## Searching crystals of space group P4/mmm for a given formation energy

Search among 12 crystals of space group P4/mmm for a formation energy of -2.2731 eV/atom, within 0.1000 eV/atom. Each formation energy is calculated separately, with PBEsol in VASP.

The mean atomic mass of each candidate is already known:

```
candidate   mean atomic mass (u)
MnNi6Pd                       64
Sr2TiMoO6                     42
Rb2BaZnF6                     49
ZrHfN2                        74
La2VCoO6                      48
BaSr2Ge3O9                    45
NiPtMo6                      104
NaAgO                         49
CaTi2SnO6                     35
Mn4Ga5Ni                      63
BaFe2PbO6                     55
GaCuTe2                       97
```

Among crystals of space group P4/mmm, earlier results link the two properties. When the mean atomic mass is higher, the formation energy is mostly higher. The choice follows this. BaFe2PbO6 is calculated first. It gives -1.6329 eV/atom. Since the result is too high, the next candidate has a lower mean atomic mass. This is BaSr2Ge3O9, with 45 u. Its result: -2.3226 eV/atom. The result is within the tolerance. The search ends with this crystal.